**Finding a target minimum direct gap among crystals that contain tin**

To find, among 13 crystals that contain tin, the one with a minimum direct gap of 4.41 eV, within 0.20 eV, I calculated the candidates one by one using HSE06 in the unnamed code. Before these calculations, the structures were relaxed with r2SCAN. I started from the known mean atomic mass of each candidate, listed in the table below.

```
candidate   structure  mean atomic mass (u)
Ti2SnPb3O9       Cmmm                 65.34
SiGeSn           C2/m                 73.14
ZrSnPb2O6       Fm-3m                 72.03
MgAg2SnTe4      I-42m                108.64
Si3SnO8          Cmmm                 27.58
Ti2SnPbO6      P4/mmm                 51.76
Mg2SnO4          Pbam                 33.05
Ca2SnO4          Pbam                 37.55
Ba2TiSnO6      P4/mmm                 53.72
Ba2SnO4        I4/mmm                 65.34
Ge5SnN8          R-3m                 42.42
CsSnP          P4/nmm                 94.20
SiGeSn2O8        Cmmm                 38.84
```

Since earlier results for crystals that contain tin show that a higher mean atomic mass mostly comes with a smaller minimum direct gap, I let this guide the choice.

I started with Ge5SnN8, whose minimum direct gap came out at 2.69 eV. That is too low, so next I took a crystal with a lower mean atomic mass: Si3SnO8, whose mean atomic mass is 27.58 u. It gave 5.52 eV. From a straight line through the last two results I estimated a mean atomic mass of about 33.40 u, and Mg2SnO4, at 33.05 u, was the closest one still untried. Its result was 4.75 eV. A straight line through the last two results puts the target at a mean atomic mass of about 35.47 u. Of the crystals left, Ca2SnO4 comes nearest, at 37.55 u, and it gave 4.57 eV. That matches 4.41 eV, so this crystal is the one the search was after.